## Finding the strain along [001] under uniaxial stress that gives Na2Se (antifluorite) the wanted lattice thermal conductivity at 300 K

At which strain along [001] under uniaxial stress does the lattice thermal conductivity at 300 K of Na2Se (antifluorite) reach 4.21 W/(m K), within 0.04 W/(m K)? I ran PBEsol calculations in VASP 6.6.1 to find out. The settings we could run are -3, -1.5, 0, +1.5 and +3 %. Nothing in between was computed.

Run 1 at 0 % comes out at 4.42 W/(m K). That's too high, and one run doesn't show which way to go, so the next is at -1.5 %. It gives 4.64 W/(m K).

Drawing a straight line through the last two results puts the target near +1.4 %. I ran the nearest setting, +1.5 %, and got 4.21 W/(m K). That meets the target of 4.21 W/(m K) within the tolerance. The search is finished.